### Finding the strain along [1-100] under uniaxial stress that gives NbMoS4 (P-6m2) the wanted uniaxial stress

At what strain along [1-100] under uniaxial stress does NbMoS4 (P-6m2) reach a uniaxial stress of -0.919 GPa, within 0.200 GPa? To find out, I run calculations with PBE+D3(BJ) in the unnamed plane-wave code. Runs are possible only at the following settings: -1, -0.5, +0.5 and +1 %.

At +1 % the result is 1.827 GPa. So far the result is too high. It is known that more stretching needs more tensile stress. That points to -0.5 % as the next setting, and it gives -0.942 GPa. This lies within the tolerance of the target, so the search ends here.